At which pressure does the maximum zone-centre phonon frequency without LO shift of NiAs (NiAs type) reach 309.05 cm⁻¹, within 1.00 cm⁻¹? Calculations with PBEsol in VASP 6.6.1 answer this. We can run the calculation at 0, 2, 4 and 8 GPa only.

The first run is at 0 GPa. It gives 297.48 cm⁻¹.

The first run sat at an end of the range. Its value was too low. So only the settings on one side are left. We try 2 GPa next and get 305.01 cm⁻¹.

Draw a straight line through the last two results. It meets the target near 3.1 GPa. So the next run is at 4 GPa, which gives 312.18 cm⁻¹.

No setting meets the target. The settings 2 GPa and 4 GPa are neighbours, and 309.05 cm⁻¹ lies between their results. Neither is close enough. The nearest is 4 GPa, which gives 312.18 cm⁻¹. Linear interpolation puts the target at about 3.1 GPa.

All runs described above are listed here in order.

```
pressure (GPa),"max. phonon at Γ, no LO shift (cm⁻¹)"
0,297.48
2,305.01
4,312.18
```